This section determines the biaxial strain in the (001) plane at which CoNi3Si8 (Pmmm) attains a density of 4.951 g/cm³, within 0.010 g/cm³, using r2SCAN calculations carried out in VASP. Calculations are available at -1.5, -0.75, 0, +0.75 and +1.5 % and at no other settings.

The first run, at 0 %, gives 4.996 g/cm³.

So far the result is too high. It is known that stretching a crystal usually lowers its density, and this points the search toward +0.75 %. The value there is 4.946 g/cm³. The target of 4.951 g/cm³ is thereby met within the tolerance, after two runs in all.